The goal is a volume per atom of 16.419 Å³, within 0.030 Å³, for Nb3Pt (Pm-3n). The setting to adjust is the pressure, and each run uses PBEsol in VASP. For this exercise, the available settings are limited to 0, 2, 4, 6 and 8 GPa.

Starting at 0 GPa, the result is 16.843 Å³. So far the result is too high, and it is known that pressure lowers the volume per atom. The search therefore continues with 2 GPa and obtains 16.696 Å³.

The last two runs, joined by a straight line, point to about 5.8 GPa. At 6 GPa, the nearest setting available, the result is 16.421 Å³. That is close enough to 16.419 Å³: 6 GPa gives 16.421 Å³, and three runs were needed.